Searching among films with (110) faces for a given electron affinity

The question is which of 13 films with (110) faces has an electron affinity of 3.7 eV to within 0.1 eV. The electron affinity is obtained candidate by candidate from PBEsol calculations in CP2K 2026.2. Before these calculations, the structures were relaxed with r2SCAN, which is not the method used for the values themselves.

For reference, the table lists the band gap of each candidate, taken from earlier calculations.

| candidate | crystal structure | film | band gap (eV) |
|---|---|---|---|
| HfO2(110) | I4_1/amd | 4.2 Å | 3.0 |
| TlPbI3(110) | Cmcm | 13.1 Å | 2.2 |
| AlAs(110) | zinc blende | 8.0 Å | 1.1 |
| Ca2AuN(110) | Cmcm | 3.4 Å | 0.6 |
| HfSi2C3(110) | Cmc2_1 | 5.0 Å | 1.0 |
| TiSnS4(110) | Imma | 5.0 Å | 0.8 |
| CuSi2N3(110) | Cmc2_1 | 14.2 Å | 2.0 |
| Li2SiO3(110) | Cmc2_1 | 4.7 Å | 3.9 |
| Zn2CdO3(110) | I4/mmm | 9.0 Å | 0.2 |
| CsKF2(110) | P4/mmm | 8.6 Å | 4.5 |
| TiNiGe(110) | half-Heusler | 11.9 Å | 0.2 |
| TaCrO4(110) | I4_1md | 7.0 Å | 0.8 |
| CdPb4Te5(110) | I4/m | 7.1 Å | 0.9 |

To decide which candidate to try, we rely on earlier results for films with (110) faces, in which those with a larger band gap mostly have a smaller electron affinity.

The first candidate is AlAs(110), whose electron affinity comes out at 4.3 eV.

That is too high, so the next candidate should have a larger band gap: TlPbI3(110), with 2.2 eV, which gives 3.7 eV.

This crystal satisfies the target of 3.7 eV, which ends the search.